Sought: which of 12 crystals of space group Cm that contain phosphorus has a mean nearest-neighbour distance of 2.46 Å, within 0.01 Å. The mean nearest-neighbour distance is calculated with PET-OMat-S in UPET 0.3.1, one candidate at a time. For guidance, the already known mean atomic mass of every candidate is tabulated below.

```
candidate      mean atomic mass (u)
TaNbSbAs2P                    96.07
WMoAs2P2                      81.93
In6Sb2As2PN                   93.94
In5Sb2AsP2                    95.45
Al3Ga3Sb2As3P                 65.78
AlGa3AsP3                     50.50
AlGa5As3P3                    57.77
Al2In4Sb3P3                   80.95
Y2AlGaP4                      49.80
Al3Ga2InAs5P                  61.73
AlGaIn2P4                     56.28
Al2PN                         24.74
```

Earlier results for crystals of space group Cm that contain phosphorus show that those with a higher mean atomic mass mostly have a larger mean nearest-neighbour distance. This was used to guide the choice.

The first candidate is Al2In4Sb3P3, with a mean nearest-neighbour distance of 2.59 Å. The result is too high, so a crystal with a lower mean atomic mass is taken next: Al3Ga2InAs5P, with 61.73 u. It gives 2.47 Å. The target of 2.46 Å is met by this crystal. The search is complete after two runs.